At which biaxial strain in the (100) plane does the volume per atom of Cu3BiS3 (P2_12_12_1) come to 19.02 Å³, within a tolerance of 0.04 Å³? Calculations with PBE, carried out in VASP 6.6.1, are used to answer this. Runs were possible at -3.6, -2.4, -1.2 and 0 % only, and the discussion below is confined to these settings.

Beginning at 0 %, the first run returns 19.76 Å³. At −1.2 %, the calculation gives 19.51 Å³. This setting was selected because the preceding value was too high and because stretching a crystal usually gives it more volume.

Drawing a straight line through the two most recent results, the target would be met at approximately −3.6 %. The calculation is therefore made at −3.6 %, the nearest available setting, and gives 19.02 Å³. As this value is within the tolerance of the target, the search is concluded, having required three runs in total.